### Selecting among crystals of four elements a crystal with a chosen energy of the first bright exciton

In this example we ask which of 10 crystals of four elements has an energy of the first bright exciton of 4.88 eV, within 0.03 eV. The energy of the first bright exciton is calculated for one candidate at a time, using G0W0+BSE in VASP 6.6.1. The geometry of each crystal was fixed in advance by a relaxation with HSE06. The table below gives the mean atomic mass of each candidate, which is known in advance.

| candidate | structure | mean atomic mass (u) |
|---|---|---|
| BaZrAl2O6 | R32 | 38 |
| NaLiTa2O6 | R3 | 49 |
| Li8TiSnO8 | Amm2 | 19 |
| Ti2SnPbO6 | I4mm | 52 |
| Ca2Ti2SO5 | Fmm2 | 29 |
| Sc3In3WO12 | R3 | 45 |
| BaSnPbO4 | Cmc2_1 | 75 |
| Zr2SiGeO8 | I-4m2 | 34 |
| Li8GeSnO8 | Amm2 | 21 |
| Sc3Ga3WO12 | R3 | 38 |

It helps to know a trend seen in earlier results for crystals of four elements: a higher mean atomic mass usually comes with a lower energy of the first bright exciton. We rely on this trend when picking candidates. Our starting candidate is NaLiTa2O6, whose energy of the first bright exciton is found to be 4.56 eV. This is too low, so we next choose a crystal with a lower mean atomic mass: BaZrAl2O6, whose mean atomic mass is 38 u. It gives 4.38 eV. Contrary to the rule of thumb, BaZrAl2O6 moves the result away from the target. We should keep in mind that other factors besides the mean atomic mass play a part. Since the value is too low, the next candidate should have a lower mean atomic mass. We take Li8GeSnO8 (21 u) and find 4.86 eV. This is the crystal we were looking for, and the search ends here after three runs.